**Finding the biaxial strain in the (0001) plane that gives CdTe (wurtzite) its target band gap**

At which biaxial strain in the (0001) plane does the band gap of CdTe (wurtzite) hit 0.449 eV, within 0.008 eV? We find out by running PBE calculations in VASP. For this study, runs are limited to 0, +1, +2 and +3 %, with nothing in between.

At 0 %, the first result is 0.611 eV.

Too high at the very first setting, which was already at the edge of the range. So the search can only continue on one side, and +2 % is the next stop. It returns 0.509 eV.

The straight line through the two most recent runs hits the target around +3.2 %. At +3 %, the nearest available setting, we get 0.447 eV.

Good enough: it is inside the tolerance band around 0.449 eV, so no further runs are needed.

Here is the full list of runs described above, in order:

```
strain (%)  band gap (eV)
0                   0.611
2                   0.509
3                   0.447
```